The aim was to find the biaxial strain in the (001) plane at which the strain normal to the plane of HoGa3Cd2Co (P-4m2) reached −1.5 % within 0.3 %. This was determined from PBE calculations in VASP. The grid of settings comprised -3, -1.5, +1.5 and +3 % only.

At +3 %, the initial calculation yielded −2.9 %.

The run so far had given a value that was too low. The next setting, +1.5 %, was taken on the side indicated because a crystal that is stretched in a plane usually gets thinner across it. It yielded −1.4 %. This agreed with the target of −1.5 % within the tolerance, and no more runs were needed after two runs.